One candidate at a time, the defect formation energy of 9 point defects in crystals that contain yttrium is calculated with PBEsol in VASP 6.6.1 until one lies within 0.3 eV of 8.9 eV. The table below lists the outward shift of the neighbours for each candidate, taken from earlier calculations.

<table>
<tr><th>candidate</th><th>crystal structure</th><th>defect</th><th>mean outward shift of neighbours (Å)</th></tr>
<tr><td>YAlNi</td><td>P-62m</td><td>Ni-on-Al antisite, cell of 27 atoms</td><td>-0.021</td></tr>
<tr><td>YSi2</td><td>P6/mmm</td><td>Y vacancy, cell of 23 atoms</td><td>-0.039</td></tr>
<tr><td>CaYPS</td><td>Pmmm</td><td>Ca vacancy, −1.6% biaxial strain in the (100) plane, cell of 31 atoms</td><td>0.014</td></tr>
<tr><td>YNbGe2O8</td><td>I-4</td><td>Ge vacancy (site 2 of 2), cell of 23 atoms</td><td>0.245</td></tr>
<tr><td>YAuSn</td><td>P6_3mc</td><td>Au vacancy, cell of 35 atoms</td><td>-0.097</td></tr>
<tr><td>LaYAl2O6</td><td>Imm2</td><td>Al-on-Y antisite, cell of 40 atoms</td><td>-0.285</td></tr>
<tr><td>Y2TaNbO8</td><td>C2</td><td>Nb-on-Y antisite (site 1 of 2), cell of 24 atoms</td><td>-0.099</td></tr>
<tr><td>LaYTa2O8</td><td>C2</td><td>O vacancy (site 1 of 4), cell of 23 atoms</td><td>0.028</td></tr>
<tr><td>Y2Sc2InN5</td><td>Cm</td><td>Y vacancy (site 2 of 2), cell of 29 atoms</td><td>0.140</td></tr>
</table>

Earlier results for point defects in crystals that contain yttrium show that those with a larger outward shift of the neighbours mostly have a higher defect formation energy, and this guides the choice.

1. For the Ni-on-Al antisite in YAlNi, the first candidate, the defect formation energy comes out as 0.9 eV.
2. The value lies below the target, so the search turns to a larger outward shift of the neighbours and takes the Ge vacancy in YNbGe2O8, at 0.245 Å. This gives 10.7 eV.
3. A straight line through the last two results puts the target at an outward shift of the neighbours of about 0.196 Å. Of those left, the Y vacancy in Y2Sc2InN5 comes nearest (0.140 Å), and it gives 9.0 eV.

This meets the target: the Y vacancy in Y2Sc2InN5 gives 9.0 eV, after three runs in all.